### A search among crystals that contain iron for a crystal with a given shear modulus

We look for a crystal among 14 crystals that contain iron whose shear modulus is 43 GPa, to within 1 GPa. Each candidate is calculated separately with EAM, using LAMMPS. Earlier calculations already give the mean nearest-neighbour distance for every candidate. These values are collected in the following table.

\begin{tabular}{lrr}
\hline
candidate & structure & mean nearest-neighbour distance (Å) \\
\hline
Fe3NiPdPt & Amm2 & 2.5571 \\
Fe8Co4Ni3Pd & Pmm2 & 2.5072 \\
Fe2NiCu & P3m1 & 2.5306 \\
FeNi2Pd & Pmm2 & 2.5284 \\
FeCoNi5Pt & Immm & 2.5043 \\
FeCoAuPd & Pmmm & 2.6619 \\
FeCo2Pd2 & C2/m & 2.5617 \\
Fe2Ni9Pt & Cmmm & 2.4736 \\
FeNi7 & C2/m & 2.4899 \\
Fe3Pd & Cu3Au type & 2.6172 \\
TiFePd6 & P4/mmm & 2.7167 \\
Fe3Co4Ni4Pt & Pmm2 & 2.4999 \\
FeNiPdPt & Pmmm & 2.6027 \\
Fe3CoNi5Pt3 & Pmm2 & 2.5392 \\
\hline
\end{tabular}

Earlier results for crystals that contain iron show that those with a larger mean nearest-neighbour distance mostly have a lower shear modulus. This guides the choice of the next candidate.

The first candidate is FeCo2Pd2. Its shear modulus comes out as 50 GPa. We are above the target and go to a larger mean nearest-neighbour distance: the calculation for FeNiPdPt, with a mean nearest-neighbour distance of 2.6027 Å, yields 52 GPa. The result for FeNiPdPt moved away from the target, against the rule of thumb. So the mean nearest-neighbour distance is not all that counts. We continue the search. Since we are above the target, we move to a larger mean nearest-neighbour distance. Fe3Pd, at 2.6172 Å, gives 46 GPa. That is too high, so a crystal with a larger mean nearest-neighbour distance is next: FeCoAuPd, with a mean nearest-neighbour distance of 2.6619 Å. It gives 52 GPa. Against expectation, the value for FeCoAuPd moved away from the target. We keep in mind that the mean nearest-neighbour distance is only a rough guide and carry on. Since we are above the target, we move to a larger mean nearest-neighbour distance. TiFePd6, at 2.7167 Å, gives 43 GPa. Hence this crystal is the one we set out to find, and the search ends.